Among 10 crystals of space group Cm, which has a minimum direct gap of 0.871 eV, within 0.100 eV? To find out, we calculated the minimum direct gap of one candidate at a time with PBE in CP2K. The following table lists the mean nearest-neighbour distance of each candidate, taken from earlier calculations.

| candidate | mean nearest-neighbour distance (Å) |
|---|---|
| SrSiGe2S5 | 2.3912 |
| Ga2In2AsP3 | 2.4557 |
| LuAlGaInO6 | 1.9492 |
| ZrTa2HgO8 | 1.9777 |
| Y2VAlO7 | 1.8373 |
| Al4SbAs2P | 2.4617 |
| Al5GaSbP5 | 2.4065 |
| Sc3GaN4 | 2.0593 |
| ScGaO3 | 1.9486 |
| AlGaInAs3 | 2.5197 |

The choice is guided by earlier results for crystals of space group Cm: those with a larger mean nearest-neighbour distance mostly have a smaller minimum direct gap.

1. We started with LuAlGaInO6, which gives 2.020 eV.
2. This is above the target, so we turned to SrSiGe2S5, whose mean nearest-neighbour distance of 2.3912 Å is larger. Its result is 1.133 eV.
3. This is too high, so the next candidate should have a larger mean nearest-neighbour distance. We chose Ga2In2AsP3, with a mean nearest-neighbour distance of 2.4557 Å, which gives 0.308 eV.
4. A straight line through the last two results puts the target at a mean nearest-neighbour distance of about 2.4117 Å. Of the candidates left, Al5GaSbP5 comes nearest (2.4065 Å), and it gives 0.901 eV.

That matches the target of 0.871 eV, so this is the crystal sought, found after four runs.